**Worked exercise: searching crystals of the Cu3Au type that contain bismuth for a given lattice parameter a**

We are given 8 crystals of the Cu3Au type that contain bismuth. We look for one whose lattice parameter a equals 4.9177 Å to within 0.0200 Å. Each candidate is calculated separately with PBEsol in VASP 6.6.1. For all candidates, the mean atomic mass is known in advance. The values are as follows.

| candidate | mean atomic mass (u) |
|---|---|
| CaBi3 | 167 |
| Mg3Bi | 70 |
| AuBi3 | 206 |
| NaBi3 | 162 |
| LaBi3 | 191 |
| BaBi3 | 191 |
| Ag3Bi | 133 |
| SrBi3 | 179 |

We can use a trend found in earlier results for crystals of the Cu3Au type that contain bismuth. In these crystals, the lattice parameter a is mostly larger where the mean atomic mass is higher. That guides our choice.

A first calculation for BaBi3 yields a lattice parameter a of 5.0581 Å.

The last result lies above the target. We pick CaBi3, since its mean atomic mass of 167 u is lower. Its result is 4.9153 Å.

The tolerance is met. We have found the crystal after two runs.